The question is this. At which share of P replaced by As does the lattice parameter b of Ga2In4Sb3P3 (C2) reach 6.045 Å, within 0.007 Å? Calculations with LDA in CP2K will answer it. The choice of setting is limited. A run can be made at 0, 33.3, 66.7 and 100 % only.

At 66.7 %, the starting point, the value is 6.097 Å. So far the value is too high. To learn which way to go, we calculate at 100 % as well. This gives 6.133 Å.

A linear estimate from the last two results points to about 19 %. We take the closest setting, 33.3 %, and obtain 6.064 Å. Drawing a straight line through the last two points, we expect the target near 15 %. The run at 0 %, the nearest setting, gives 6.029 Å. The settings 0 % and 33.3 % are neighbours, and the target of 6.045 Å lies between their results. Neither result is within the tolerance. The closest is 0 %, with 6.029 Å. A straight line between the two results reaches the target at about 15 %.